We look for the biaxial strain in the (0001) plane that gives MgZnO2 (R-3m) a minimum optical phonon frequency of 156.23 cm⁻¹, within 0.70 cm⁻¹, using PBE calculations in Quantum ESPRESSO 7.5. You may choose from -1.5, -0.75, 0, +0.75 and +1.5 %, and no other settings are possible.

The first run, at 0 %, gives 149.58 cm⁻¹. The value is too low. One run alone does not tell the direction, so we try -0.75 % next and get 152.93 cm⁻¹.

Drawing a straight line through the last two results gives an estimate of about -1.49 %. We run at -1.5 %, the nearest available setting, and get 156.04 cm⁻¹. Since this is within the tolerance, no further runs are needed. In total the search took three runs.